This workflow searches 9 crystals that contain arsenic for one whose minimum direct gap equals 1.43 eV to within 0.05 eV, calculating candidates one after another with revPBE in GPAW. Structural relaxation was carried out earlier with PBEsol, and the relaxed structures served as input for these calculations. Each candidate's mean atomic mass is already known and serves as a guide. The values are listed below.

```
candidate          mean atomic mass (u)
LuCuAsI (P3m1)                   110.08
Ga4SbAs2P (P-42m)                 72.68
BAs (zinc blende)                 42.87
Ga3As2P (Imm2)                    65.00
AlGa3As2P2 (Cm)                   55.99
Al6SbAs5 (P31m)                   54.86
Ga7As3P4 (Cm)                     59.77
BAs (wurtzite)                    42.87
AlGa2As3 (Imm2)                   65.20
```

For crystals that contain arsenic, a higher mean atomic mass has mostly been found together with a smaller minimum direct gap in earlier results. The search uses this to decide which candidate to calculate next. For Ga4SbAs2P, the first crystal calculated, the minimum direct gap is 0.30 eV. With the last result too low, BAs (zinc blende) is chosen next for its lower mean atomic mass of 42.87 u. Its calculation gives 3.45 eV. The linear estimate from the last two results is a mean atomic mass of about 61.99 u. Among those left, Ga7As3P4 lies closest (59.77 u) and gives 1.37 eV. Drawing a straight line through the two most recent results places the target near a mean atomic mass of 59.28 u. The nearest remaining crystal is AlGa3As2P2, at 55.99 u, which yields 1.41 eV. This crystal satisfies the target within the tolerance, which ends the search after four runs.